A target mean nearest-neighbour distance among crystals of three elements

This search covers 9 crystals of three elements. The goal is a mean nearest-neighbour distance of 2.53 Å, within 0.04 Å. Each candidate is calculated in turn with AM05 in SIESTA 5.4.2. Below is the mean atomic mass of each candidate, known before the search.

```
candidate  structure  mean atomic mass (u)
Ni2AgRh         P3m1                 82.04
Li2AuBi        F-43m                104.96
Pb3Te2Se       P-3m1                159.30
GaAlAs2        P-4m2                 61.64
NbSiO4          Cmmm                 30.83
InCu9Sn2       P-6m2                 77.01
KRuO4         I4_1/a                 34.03
CrMoN2         P-3m1                 43.99
Hf5C5O2         C2/m                 82.04
```

Among crystals of three elements, a higher mean atomic mass usually goes with a larger mean nearest-neighbour distance. The search uses this to pick the next candidate.

First, Pb3Te2Se is calculated. It gives 3.16 Å. The last result is too high. A lower mean atomic mass should help, so Li2AuBi (104.96 u) is calculated. It gives 2.92 Å. This lies above the target. Next is GaAlAs2, whose mean atomic mass is lower, at 61.64 u. Its result is 2.47 Å. The linear estimate for the mean atomic mass is about 67.42 u. Of the remaining crystals, InCu9Sn2 is closest, at 77.01 u. The value is 2.56 Å. This crystal reaches 2.53 Å within the tolerance. The search stops here.